Using PBEsol in the unnamed code, we look for the pressure that brings the volume per atom of MgCoO2 (R-3m) to 8.81 Å³, allowing a tolerance of 0.02 Å³. Calculations are available only at the following settings: 0, 2, 4, 6 and 8 GPa.

The first run, at 0 GPa, gives 9.17 Å³. The current value is too high, and the physics offers a clear guide here: pressure lowers the volume per atom. Following this, the search turns to 2 GPa, where the value is 9.07 Å³. Fitting a straight line to the last two results gives an estimate of about 7.2 GPa. The nearest available choice is 8 GPa, where the calculation returns 8.81 Å³. The value falls within the tolerance, and the search stops here, having used three runs.